**Tuning the band gap of WO3 (ReO3 type) through the biaxial strain in the (111) plane**

The aim of this part is to find the biaxial strain in the (111) plane at which the band gap of WO3 (ReO3 type) reaches 0.809 eV, to within 0.006 eV, using r2SCAN calculations in the unnamed code. Only the settings 0, +1.2, +2.4 and +3.6 % were available for the runs.

The search begins at 0 %, where the result is 0.939 eV. Run one used an end setting and came out too high. That leaves settings on one side only. Next is +1.2 %, which gives 0.908 eV. Since the last change moved the value the right way but not far enough, I went further to +2.4 %, where the result is 0.865 eV. A linear estimate from the last two runs puts the target near +4.0 %, so I chose the nearest available setting, +3.6 %, where the result is 0.810 eV. As this falls within the allowed deviation from 0.809 eV, the search stopped here, having taken four runs in total.